To find the biaxial strain in the (001) plane at which NiCu3Ag2Sn2 (Amm2) has a strain normal to the plane of 1.22 %, within 0.30 %, a series of PBEsol calculations was run in VASP. Only the settings -2, -1, +1 and +2 % were available for the runs.

A first calculation at −2 % returns 2.78 %. At this point the result is too high. It is known that a crystal that is stretched in a plane usually gets thinner across it. This points the search toward −1 %, where the value is 1.35 %. Since this falls within the tolerance, the search is finished.